Finding the pressure that gives SnSbCl (P3m1) a set volume per atom

At which pressure does the volume per atom of SnSbCl (P3m1) come to 27.4 Å³? We accept results within 0.2 Å³. The calculations use r2SCAN+D3(BJ) in VASP. Only the following settings are possible for the runs: 0, 2, 4 and 6 GPa.

The first result, at 0 GPa, is 30.5 Å³.

It is known that pressure lowers the volume per atom. The current value is too high, so the next setting was 4 GPa. This run gave 27.4 Å³.

So the target of 27.4 Å³ is met within the tolerance. It took two runs.